## Screening crystals of three elements by maximum zone-centre phonon frequency without LO shift

The aim is to find, among 10 crystals of three elements, one with a maximum zone-centre phonon frequency without LO shift of 341.26 cm⁻¹, within 10.00 cm⁻¹. Candidates are calculated one by one with MACE-MPA-0 in MACE.

From earlier calculations, the mean nearest-neighbour distance is known for every candidate:

| candidate | mean nearest-neighbour distance (Å) |
|---|---|
| Lu2BiAs (P4/nmm) | 2.7618 |
| TaGaAs (C2) | 2.6432 |
| Zr3V2N5 (Immm) | 2.1810 |
| Pt4SiGe (P-6) | 2.4843 |
| MoSiGe (C2/m) | 2.6147 |
| SmMn2Si2 (I4/mmm) | 2.5148 |
| NiCu2Pt (F-43m) | 2.5556 |
| Co3AgW2 (R-3m) | 2.5311 |
| SiGeSn2 (P2_1/m) | 2.4957 |
| VWC2 (P-4m2) | 1.9556 |

Earlier results for crystals of three elements show that those with a larger mean nearest-neighbour distance mostly have a lower maximum zone-centre phonon frequency without LO shift. This guides the choice of candidate. The search starts with TaGaAs, which gives 199.26 cm⁻¹. That is too low, so the next candidate has a smaller mean nearest-neighbour distance: SiGeSn2, at 2.4957 Å. It gives 314.59 cm⁻¹. By a straight line through the two latest results, the target lies near a mean nearest-neighbour distance of 2.4616 Å. Pt4SiGe, at 2.4843 Å, is nearest and gives 334.34 cm⁻¹. That matches 341.26 cm⁻¹ within the tolerance. The search stops after three runs.